At what number of layers does the band gap of GeO (P4/nmm) reach 2.20 eV, to within 0.05 eV? We answer this with rev-vdW-DF2 calculations in VASP 6.6.1. Calculations are available only at 1, 2, 3 and 5 layers, so the answer has to be one of these settings.

A first calculation at 3 layers yields 1.30 eV. Too low so far. Since one run alone does not show which way to go, a second one follows at 2 layers, yielding 1.48 eV. Moving in the same direction again, to 1 layer, gives 2.19 eV. We have thus reached 2.20 eV within the tolerance, and the search finishes here.